### Volume per atom of ScIn3O6 (R3) as a function of share of In replaced by Ga

We want the share of In replaced by Ga that brings the volume per atom of ScIn3O6 (R3) to 9.9 Å³. A deviation of up to 0.1 Å³ is accepted. The runs use LDA, in VASP 6.6.1. The available settings are 0, 33.3, 66.7 and 100 %. No others can be run.

Run one, at 33.3 %, returns 11.4 Å³. That is too high. One run cannot show which way to go, so we try a second setting, at 0 %. It gives 12.2 Å³. On a straight line through the last two results, the target lies at about 96 %. At 100 %, the nearest available setting, we get 9.9 Å³. This meets the target of 9.9 Å³. We stop here.